# Which of the films with (0001) faces has the wanted ionisation energy

Among 12 films with (0001) faces, we looked for one with an ionisation energy of 2.782 eV, allowing 0.200 eV, and evaluated the candidates one by one with PBEsol in VASP. For each candidate the mean nearest-neighbour distance is already known from earlier calculations:

\begin{tabular}{lrrr}
\hline
candidate & crystal structure & film & mean nearest-neighbour distance (Å) \\
\hline
YIn3O6(0001) & – & 10 Å, Y at the surface & 2.1044 \\
Si15Sb2N18(0001) & – & 7 Å, Sb at the surface & 1.7944 \\
MgTi2GeO6(0001) & – & 9 Å, Ge at the surface & 1.9015 \\
AlInTe3(0001) & R-3 & 6.5 Å & 2.7588 \\
Li2MnO2(0001) & P-3m1 & 15.7 Å & 1.9958 \\
Na3Bi(0001) & P6\_3/mmc & 14.4 Å & 3.1502 \\
GaInO3(0001) & R-3 & 9.4 Å & 1.9858 \\
AlGa3O6(0001) & – & 9 Å, Al at the surface & 1.8771 \\
GeO2(0001) & P3\_221 & 7.6 Å & 1.7578 \\
Al2O3(0001) & P3\_121 & 11.0 Å & 1.7164 \\
AlGaO3(0001) & R-3 & 17.7 Å & 1.8683 \\
Li2MgPb(0001) & P6\_3/mmc & 4.3 Å & 2.7693 \\
\hline
\end{tabular}

The choice is guided by earlier results for films with (0001) faces, in which a larger mean nearest-neighbour distance mostly came with a lower ionisation energy. The first candidate is AlInTe3(0001), whose ionisation energy comes out as 5.081 eV. Since the result is too high, we chose Na3Bi(0001), whose mean nearest-neighbour distance is larger at 3.1502 Å, and obtained 2.833 eV. The target, 2.782 eV, is thus matched within the tolerance, and the search ends with this crystal after two runs.